### Controlling the density of Ba2TiSnO6 (Fm-3m) through the biaxial strain in the (001) plane

To locate the biaxial strain in the (001) plane giving a density of 6.725 g/cm³ (within 0.010 g/cm³) for Ba2TiSnO6 (Fm-3m), a series of rigid-ion Morse calculations was run in LAMMPS 22 Jul 2025. The grid of settings comprised -2, -1, 0, +1 and +2 % only.

The search began at 0 %, where the value was 6.658 g/cm³. The result was too low. It is known that stretching a crystal usually lowers its density. The search therefore moved to −1 %, and this run gave 6.724 g/cm³. The value was within the tolerance, and the search was complete after two runs.